Finding the biaxial strain in the (001) plane that gives NiAg5Sn2 (Pm) a wanted volume per atom

We want the volume per atom of NiAg5Sn2 (Pm) to be 18.33 Å³, within 0.01 Å³, and vary the biaxial strain in the (001) plane to get there. The calculations use PET-OMat-S in UPET. The available settings are -1.5, -0.75, 0, +0.75 and +1.5 %. Runs at other values are not possible.

The first run, at +1.5 %, gives 18.45 Å³.
Current value: too high. Because stretching a crystal usually gives it more volume, the search moves toward +0.75 %. Result: 18.37 Å³.
That moved toward the target without reaching it. Going further, to 0 %, gives 18.30 Å³.
Result: no setting found. Between 0 % and +0.75 % there is no further setting to try, and the target 18.33 Å³ lies between their results without either being within the tolerance. Closest: 0 %, 18.30 Å³. Estimated crossing by a straight line: about +0.32 %.